# Finding a crystal with a chosen minimum direct gap among crystals that contain aluminium

Among 10 crystals that contain aluminium, one with a minimum direct gap of 1.402 eV is wanted, to within 0.200 eV. The minimum direct gap is obtained for each candidate in turn with mBJ, using VASP. Each structure had first been relaxed with PBEsol.

The mean atomic mass of each candidate is already known and is listed below.

\begin{tabular}{lr}
\hline
candidate & mean atomic mass (u) \\
\hline
Al2GaIn2As5 (Imm2) & 73 \\
Sc2AlBiO6 (Cm) & 42 \\
AlH3 (Pnnm) & 8 \\
GaAlP2 (Cm) & 40 \\
AlGa2BAs4 (Pm) & 60 \\
Al4SbAs2P (P-42m) & 51 \\
Al3GaO6 (R3) & 25 \\
AlGaIn2Sb4 (P-4m2) & 102 \\
ScAlCdO4 (R3m) & 35 \\
Al3GaO6 (Pm) & 25 \\
\hline
\end{tabular}

Previous work on crystals that contain aluminium shows that a higher mean atomic mass usually goes with a smaller minimum direct gap. Within crystals that contain aluminium, this serves as a guide when choosing which candidate to calculate.

1. Beginning with Al3GaO6 (R3), the result is 6.800 eV.
2. The value is too high. A crystal with a higher mean atomic mass is taken next, AlGaIn2Sb4 (102 u), and gives 0.786 eV.
3. The value is too low. A crystal with a lower mean atomic mass is taken next, Al2GaIn2As5 (73 u), and gives 1.440 eV.

Being within the tolerance, this crystal satisfies the search, and no further candidates are examined.